To find which of 11 crystals that contain fluorine reaches a band gap of 3.4 eV within 0.2 eV, the candidates are calculated one after another with GPAW 26.7.0 at the HSE06@PBE level. The crystal structures used here had previously been relaxed with r2SCAN.

Each candidate's mean atomic mass, known from the outset, is collected in the table that follows.

```json
[
  {"candidate": "RbAlF4 (P4/mmm)", "mean atomic mass (u)": 31.41},
  {"candidate": "NaMgF3 (Cmcm)", "mean atomic mass (u)": 20.86},
  {"candidate": "Mg4Cl5F3 (P-43m)", "mean atomic mass (u)": 27.62},
  {"candidate": "Tl3GeF7 (P4/mbm)", "mean atomic mass (u)": 74.43},
  {"candidate": "K2SnF6 (Fm-3m)", "mean atomic mass (u)": 34.54},
  {"candidate": "Mg3HgF8 (P2/m)", "mean atomic mass (u)": 35.46},
  {"candidate": "CdF2 (fluorite)", "mean atomic mass (u)": 50.14},
  {"candidate": "PbBrF (P4/nmm)", "mean atomic mass (u)": 102.03},
  {"candidate": "CdSnF6 (R-3)", "mean atomic mass (u)": 43.14},
  {"candidate": "AlF3 (ReO3 type)", "mean atomic mass (u)": 20.99},
  {"candidate": "RbSrCO3F (P-6m2)", "mean atomic mass (u)": 36.01}
]
```

Among crystals that contain fluorine, earlier results indicate that a higher mean atomic mass mostly goes together with a smaller band gap, which served as a guide in selecting the next candidate.

The first calculation, for AlF3, returns 10.0 eV.

Too high a result leads next to PbBrF, whose mean atomic mass of 102.03 u is higher, and the calculation gives 3.4 eV.

This value matches the target of 3.4 eV within the tolerance, so this crystal is the one sought.